### Finding the biaxial strain in the (001) plane that gives LaAl2BiO6 (I-42m) a target minimum direct gap

A minimum direct gap of 2.741 eV, within 0.010 eV, is targeted for LaAl2BiO6 (I-42m) by varying the biaxial strain in the (001) plane. All runs were made in VASP with SCAN. All structures were relaxed with r2SCAN before these calculations were carried out. Runs can only be performed at the following settings: 0, +1.2, +2.4 and +3.6 %.

The initial run was done at 0 % and yields 2.896 eV.

The first run was made at an extreme of the available settings, and its result was too high. Only settings on one side therefore remain, so +2.4 % was tried next. This gave 2.742 eV.

This falls within the tolerance, so the search is complete after two runs.